### Finding a crystal with a chosen mean nearest-neighbour distance among crystals of space group Pnnm

Goal: a mean nearest-neighbour distance of 2.266 Å, within 0.010 Å, among 9 crystals of space group Pnnm. Method: LDA in Quantum ESPRESSO, applied to one candidate after another.

The candidates and their known mean atomic mass:

| candidate | mean atomic mass (u) |
|---|---|
| OsAs2 | 113 |
| WMoN2 | 77 |
| RuTe2 | 119 |
| RuSe2 | 86 |
| FeS2 | 40 |
| RuP2 | 54 |
| OsP2 | 84 |
| RuAs2 | 84 |
| CoTe2 | 105 |

Among crystals of space group Pnnm, a higher mean atomic mass mostly goes with a larger mean nearest-neighbour distance. Earlier results show this. It guides which candidate to try next.

Starting with RuAs2, we obtain 2.424 Å. Above the target, so we move to a lower mean atomic mass. RuP2 (54 u) yields 2.261 Å. The target was 2.266 Å. This crystal meets it, so the search stops here.